Biaxial strain in the (001) plane needed to reach a target mean nearest-neighbour distance in Zr3GeO8 (I-42m)

At which biaxial strain in the (001) plane does the mean nearest-neighbour distance of Zr3GeO8 (I-42m) reach 1.947 Å, within 0.001 Å? This is answered here by calculations with PET-OMat-S in UPET 0.3.1. The runs were limited to -1.6, -0.8, 0, +0.8 and +1.6 %, and any answer has to be chosen from among these settings.

At 0 %, the starting point, the result is 1.962 Å.
The value so far is too high. Since stretching a crystal usually moves its atoms apart, the next setting to try is -1.6 %, which gives 1.947 Å.
The value is within the tolerance, which completes the search after two runs.